Matching a target minimum optical phonon frequency within a set of elemental crystals

The question here is which of 15 elemental crystals has a minimum optical phonon frequency of 110.8 cm⁻¹, within 5.0 cm⁻¹, where the minimum optical phonon frequency is calculated with LDA in CP2K 2026.2 one candidate at a time.

From previous calculations we already know the mean nearest-neighbour distance of each candidate. These values are listed here.

| candidate | structure | mean nearest-neighbour distance (Å) |
|---|---|---|
| Sn | P6_3/mmc | 2.7725 |
| Zr | hcp | 3.1291 |
| Bi | I4_1/amd | 3.2089 |
| Te | P3_121 | 2.9285 |
| Te | P3_221 | 2.9286 |
| Sn | I4_1/amd | 2.9794 |
| Ge | Ia-3 | 2.4114 |
| Se | P3_121 | 2.4597 |
| Cu | hcp | 2.4953 |
| Ge | R-3 | 2.4441 |
| Si | Cmcm | 2.3199 |
| C | Ia-3 | 1.4451 |
| Si | P6_3/mmc | 2.3289 |
| Co | hcp | 2.4204 |
| Ti | hcp | 2.8143 |

For elemental crystals, earlier results suggest that the mean nearest-neighbour distance and the minimum optical phonon frequency mostly move in opposite directions, so those with a larger mean nearest-neighbour distance tend to have a lower minimum optical phonon frequency. This guides the choice.

A first calculation for C gives a minimum optical phonon frequency of 775.6 cm⁻¹. That is too high, so a crystal with a larger mean nearest-neighbour distance is next: Sn (I4_1/amd), whose mean nearest-neighbour distance is 2.9794 Å. It gives 48.1 cm⁻¹. Fitting a straight line through the two most recent results gives a mean nearest-neighbour distance of about 2.8472 Å, and the nearest remaining candidate, Ti at 2.8143 Å, yields 100.8 cm⁻¹. The linear estimate from the last two results is a mean nearest-neighbour distance of about 2.7830 Å, so we take Sn (P6_3/mmc), whose mean nearest-neighbour distance of 2.7725 Å is nearest among those left. It gives 31.7 cm⁻¹. Contrary to the rule of thumb, Sn (P6_3/mmc) takes us further from the target, which shows that the mean nearest-neighbour distance alone does not decide the outcome. We carry on from here. Because the result is too low, we choose Cu next, whose mean nearest-neighbour distance of 2.4953 Å is smaller. Its value is 108.3 cm⁻¹. With this result the search is complete, as this crystal is the one we set out to find.